**Finding the pressure for a target lattice parameter c in Mn3Ge (P6_3/mmc)**

We look for the pressure at which Mn3Ge (P6_3/mmc) has a lattice parameter c of 4.11 Å. A deviation of up to 0.01 Å is accepted. The calculations use PET-OMat-S in UPET 0.3.1. The available settings are limited to 0, 4, 8, 12 and 16 GPa.

A first calculation at 0 GPa yields 4.15 Å. The last value was too high. It is known that pressure usually shortens the lattice parameters. We therefore try 4 GPa. With this setting the result is 4.11 Å. This value is close enough to 4.11 Å. The search ends after two runs.